Mean nearest-neighbour distance of AgW (CsCl type) as a function of pressure

Calculations with r2SCAN in VASP were run to find the pressure that brings the mean nearest-neighbour distance of AgW (CsCl type) to 2.753 Å, within 0.002 Å. Calculations can only be run at 0, 2, 4 and 8 GPa.

At 0 GPa, the first run gives 2.769 Å.
It is known that pressure usually brings the atoms closer together. As the current value is too high, the next setting is 2 GPa, and it gives 2.761 Å.
From a linear estimate through the last two runs, the target lies at about 4.0 GPa. The closest setting, 4 GPa, gives 2.753 Å.
This lies within the tolerance, and the search ends here.

All runs described above are listed below in the order in which they were made.

```
pressure (GPa),mean nearest-neighbour distance (Å)
0,2.769
2,2.761
4,2.753
```